The question here is at which biaxial strain in the (0001) plane the mean nearest-neighbour distance of CdS (wurtzite) reaches 2.524 Å, within 0.003 Å. Calculations with PBEsol+D3 in SIESTA 5.4.2 answer it. Keep in mind that we can only run the calculations at 0, +1.5, +3 and +4.5 %, so the answer has to be one of those settings.

A first run at 0 % gives 2.504 Å. The current result is too low, and stretching a crystal usually moves its atoms apart. Putting those two together, the next setting to try was +1.5 %. It gave 2.517 Å. A linear estimate from the last two runs suggests +2.3 %. I ran the nearest available setting, +3 %, and got 2.530 Å. Between +1.5 % and +3 % there is no setting left to try, and neither result is within the tolerance of the target. The target, 2.524 Å, lies between them. The nearest result is that of +3 %, 2.530 Å, and a linear interpolation puts the crossing at about +2.3 %.